Sought is the crystal among 11 films that contain magnesium with a band gap of 2.3 eV, within 0.1 eV. The band gap is calculated one candidate at a time with PBE in the unnamed plane-wave code. For each candidate, the mean nearest-neighbour distance from previous calculations is shown in the table below.

```
candidate         crystal structure                     film  mean nearest-neighbour distance (Å)
CaMgGe(110)            half-Heusler                    4.8 Å                                2.804
MgZr3Hf2(11-20)                   –  10 Å, Mg at the surface                                3.083
MgZnCd2S2O2(110)               Amm2                    3.5 Å                                2.033
Mg2SnO4(100)                   Pbam                    7.8 Å                                2.002
MgCdSe2(11-20)                  R3m                    6.5 Å                                2.570
Mg2As2O7(110)                  C2/m                   10.4 Å                                1.765
MgZnCdO3(11-20)                P3m1                    6.3 Å                                1.985
MgZnO2(11-20)                  P3m1                    4.9 Å                                1.922
MgCd3HgTe5(100)                Imm2                    4.7 Å                                2.776
MgZn2Te3(11-20)                P3m1                    4.4 Å                                2.622
MgIn3(100)                   I4/mmm                   11.5 Å                                3.252
```

Among films that contain magnesium, a larger mean nearest-neighbour distance has mostly been found together with a smaller band gap in earlier calculations, and the search is guided accordingly. A band gap of 3.3 eV is obtained for Mg2As2O7(110), the first candidate. The result is too high. Mg2SnO4(100), whose mean nearest-neighbour distance is larger at 2.002 Å, follows and gives 1.7 eV. From a straight line through the two latest results, a mean nearest-neighbour distance of about 1.913 Å is expected. Of the remaining crystals, MgZnO2(11-20) (1.922 Å) is nearest, giving 2.2 eV. The search among the crystals ends here, since this one fulfils the condition.